Which of these 13 films that contain hafnium reaches a density of states near the Fermi level of 0.72 states/eV per atom, to within 0.03 states/eV per atom? To find out, we run PBEsol calculations in GPAW, one crystal after another. The table below lists the mean nearest-neighbour distance of each candidate, taken from earlier calculations.

| candidate | crystal structure | film | mean nearest-neighbour distance (Å) |
|---|---|---|---|
| HfTiNb2C4(010) | C2/m | 6.3 Å | 2.087 |
| Hf3W2C5(001) | – | 12 Å, W at the surface | 2.160 |
| Hf2TiC3(10-10) | P-3m1 | 11.1 Å | 2.147 |
| HfIr3(111) | – | 9 Å, Hf at the surface | 2.718 |
| ZrHfNbN3(110) | I4mm | 6.7 Å | 2.160 |
| HfMo2Si6(001) | C222 | 13.0 Å | 2.528 |
| HfVGa(001) | – | 7 Å, Ga at the surface | 2.654 |
| Hf4CuAg(100) | C2/m | 11.3 Å | 2.821 |
| ScHfSi(11-20) | P6_3/mmc | 9.3 Å | 2.801 |
| HfTi2Si6(100) | – | 7 Å, Hf at the surface | 2.485 |
| Hf4ZnSn(010) | C2/m | 5.4 Å | 2.882 |
| Hf3Be2Ru5(110) | – | 11 Å, Be at the surface | 2.514 |
| HfTiCrN3(010) | Imm2 | 8.6 Å | 2.074 |

For films that contain hafnium, earlier calculations suggest that mean nearest-neighbour distance and density of states near the Fermi level tend to rise together. The choice of the next candidate follows this trend.

Our first calculation is for Hf3W2C5(001), with a result of 0.54 states/eV per atom. That is too low, so we move to a crystal with a larger mean nearest-neighbour distance: Hf3Be2Ru5(110), at 2.514 Å. It gives 0.51 states/eV per atom. This did not go as the rule of thumb suggested: Hf3Be2Ru5(110) took us further from the target, so there is more to it than the mean nearest-neighbour distance. Since we fell short, the next choice is HfVGa(001), with a larger mean nearest-neighbour distance of 2.654 Å. Its result is 0.72 states/eV per atom. The result lies within the tolerance, which makes this crystal the answer.